The aim was to find the pressure that brings the maximum zone-centre phonon frequency without LO shift of SrCaO2 (R-3m) to 515 cm⁻¹, within 3 cm⁻¹. The calculations used rigid-ion Morse in LAMMPS. No setting other than 0, 2, 4 and 6 GPa is accessible to the calculations.

The initial run at 0 GPa resulted in 509 cm⁻¹.

Starting at the limit of the range, the first run gave too low a value. The remaining settings all lie on one side of it. Of these, 4 GPa comes next. Its run gives 537 cm⁻¹.

The target lies between the results at 0 GPa and 4 GPa, so the next run was at 2 GPa, between them. It gave 523 cm⁻¹.

The search ends without a suitable setting. The neighbouring settings 0 GPa and 2 GPa bracket the target of 515 cm⁻¹. Both results lie outside the tolerance. The nearer result is 509 cm⁻¹, obtained at 0 GPa. Linear interpolation places the target at about 0.9 GPa.